The pressure is sought at which Ni4SiGe (P-6m2) has a volume per atom of 11.06 Å³ within 0.02 Å³. Each run is a PET-MAD-S 1.6 calculation in UPET 0.3.1. Runs can be performed at 0, 2.5, 5 and 7.5 GPa and at no other setting.

The search begins at 7.5 GPa, giving 10.67 Å³.

The value so far is too low. Since pressure lowers the volume per atom, the next setting is 5 GPa, which gives 10.80 Å³.

A linear estimate from the last two runs puts the target near 0.0 GPa. The closest setting available is 0 GPa, which gives 11.07 Å³.

The target 11.06 Å³ is met within the tolerance, which ends the search after three runs.